### Locating a crystal with a chosen volume per atom among crystals that contain calcium

Among 13 crystals that contain calcium, we look for one with a volume per atom of 10.2 Å³, within 0.6 Å³, calculating the volume per atom with MACE-MPA-0+D3(BJ) in MACE 0.3.16 for one candidate at a time.

The mean atomic mass is already known for every candidate and is listed below.

```
candidate           mean atomic mass (u)
SrCaHf2O6 (Cmmm)                   58.07
Ca2ZrTiO6 (P4/mmm)                 31.52
SrCaOsH6 (F-43m)                   36.00
CaZn3O4 (I-42m)                    37.53
BaCaTi2O6 (P4mm)                   36.91
CaSe (rock salt)                   59.52
CaTi2SnO6 (P4/mmm)                 35.05
CaTi3Pb2O9 (P4mm)                  49.47
CaLiSnHO4 (P2_1)                   28.84
CaZnO2 (R3m)                       34.36
CaY4CdSe8 (F-43m)                  81.42
CaZrAl2O6 (R32)                    28.13
BaCaO4 (P2_1/c)                    40.23
```

Among crystals that contain calcium, a higher mean atomic mass has mostly gone together with a larger volume per atom in earlier results. This trend guides which candidate we try next. The first candidate is CaTi3Pb2O9, with a volume per atom of 12.4 Å³. This is too high, so we turn to a crystal with a lower mean atomic mass: BaCaO4, whose mean atomic mass is 40.23 u. It gives 15.4 Å³. The rule of thumb fails for BaCaO4, whose result moved away from the target. The mean atomic mass is clearly not all that counts, but we keep going. Being above the target, this calls for a candidate with a lower mean atomic mass. CaLiSnHO4, at 28.84 u, gives 12.6 Å³. The value lies above the target, so we move to CaZrAl2O6, whose lower mean atomic mass of 28.13 u should help. It gives 9.9 Å³. This is close enough to 10.2 Å³ to satisfy the tolerance, and we take this crystal as the result.